Calculations with PBE+D3(BJ) in the unnamed plane-wave code are run on 8 crystals of space group P3m1, one after the other, until one has a mean nearest-neighbour distance of 2.0316 Å within 0.0300 Å. Known values of the mean atomic mass for all candidates:

| candidate | mean atomic mass (u) |
|---|---|
| Ga4PN3 | 43.99 |
| Ge2Se3S | 69.04 |
| TiAsCl | 52.75 |
| WSnSe2S2 | 87.44 |
| In3B5N8 | 31.91 |
| AlIn3TeSe3 | 91.99 |
| Zn3In2S6 | 56.19 |
| InAuBr4 | 105.23 |

The choice is guided by earlier results for crystals of space group P3m1. In these, the mean nearest-neighbour distance is mostly larger where the mean atomic mass is higher.

1. First candidate: WSnSe2S2. Result: 2.5517 Å.
2. Too high. Next is Ga4PN3, whose mean atomic mass is lower at 43.99 u. The result is 2.0285 Å.

This meets the target of 2.0316 Å. The search ends here.